Calculations with PET-MAD-S 1.6+D3(BJ) in UPET 0.3.1 were made one candidate at a time to find which of 9 crystals of space group R-3m had an elastic constant C13 of 68 GPa, with a tolerance of 2 GPa.

For each candidate, the volume per atom was available from previous calculations, as the table shows.

```
candidate,volume per atom (Å³)
NaSbF4,13.93
Sb2Se3,27.06
NaYF4,13.61
Li5Br2Cl3,17.70
Sb2Te3,32.88
SiGe5N8,9.48
Sb2S3,24.02
KCoO2,10.89
BaZnCl2F2,23.15
```

Previous results had indicated that, among crystals of space group R-3m, a larger volume per atom usually meant a lower elastic constant C13, and candidates were chosen with this in view. The first candidate was Li5Br2Cl3, whose elastic constant C13 came out at 18 GPa. The result fell short of the target, and a candidate with a smaller volume per atom was chosen, SiGe5N8 at 9.48 Å³. This gave 83 GPa. By a linear estimate through the last two results, the target lay at a volume per atom of about 11.38 Å³. Of those not yet calculated, KCoO2, at 10.89 Å³, came closest. It gave 67 GPa. This crystal matched the target, and the search was complete after three runs.